# Screening of crystals of space group Imm2 for mean nearest-neighbour distance

Calculations with MACE-MPA-0 in MACE, made for one candidate at a time, are used to identify which of 16 crystals of space group Imm2 has a mean nearest-neighbour distance of 2.179 Å, within 0.020 Å. Listed below is the mean atomic mass of each candidate, known before the search.

| candidate | mean atomic mass (u) |
|---|---|
| MnCrSe2 | 66.2 |
| GaIn2AsP2 | 72.7 |
| TiGe3O8 | 32.8 |
| ZnCu3O4 | 40.0 |
| GeSnO4 | 42.6 |
| YScAlN3 | 33.8 |
| LuAlGaN3 | 52.3 |
| MnFeCo2 | 57.2 |
| NbIr2RuO8 | 58.9 |
| TaNb3C4 | 63.5 |
| HfTaWC3 | 96.6 |
| Al3PN2 | 23.3 |
| GaB2Sb3 | 76.1 |
| TiNbVN3 | 39.0 |
| TaNb2CN2 | 67.8 |
| YScGaN3 | 40.9 |

Previous results show a trend within crystals of space group Imm2: a higher mean atomic mass mostly goes with a larger mean nearest-neighbour distance. The search uses this to choose. As a starting point, MnFeCo2 is calculated, giving a mean nearest-neighbour distance of 2.452 Å. The value is above the target. Moving to a lower mean atomic mass, the search turns to YScAlN3 (33.8 u), which gives 2.162 Å. In total two runs were needed to find the crystal that was looked for.